## Locating the strain along [0001] under uniaxial stress at which Al3AsP2 (P3m1) attains a prescribed minimum direct gap

For Al3AsP2 (P3m1), the aim is to find the strain along [0001] under uniaxial stress at which the minimum direct gap comes to 2.08 eV within 0.01 eV. Calculations with PBE, carried out in the unnamed plane-wave code, settle the matter. It should be kept in mind that the available settings are restricted to -3.6, -2.4, -1.2 and 0 %, and no calculation can be performed between or beyond them.

We begin at -2.4 %, where the calculation gives 2.25 eV.

This is too high, and since a single run does not show which way to go, a second run is made at 0 %. It gives 2.34 eV.

Going the other way, since the last step led away from the target, we try -3.6 % and obtain 2.08 eV.

The result falls within the tolerance of the target, and the search is complete after three runs.